At what pressure does the Fermi velocity of LiRh2As (Heusler) reach 2.93 ×10⁵ m/s, within 0.02 ×10⁵ m/s? Calculations with optB88-vdW in VASP 6.6.1 are used to answer this. Calculations are available at the following settings only: 0, 3, 6 and 12 GPa.

The initial run is made at 0 GPa and gives 2.52 ×10⁵ m/s.

The search began at the end of the range. That first value was too low. So the remaining settings all lie on one side. Next comes 3 GPa, which gives 2.64 ×10⁵ m/s.

From the last two runs, a linear estimate puts the target at about 10.2 GPa. At 12 GPa, the nearest setting to this, the result is 2.92 ×10⁵ m/s.

This falls within the tolerance of the target, so the search ends.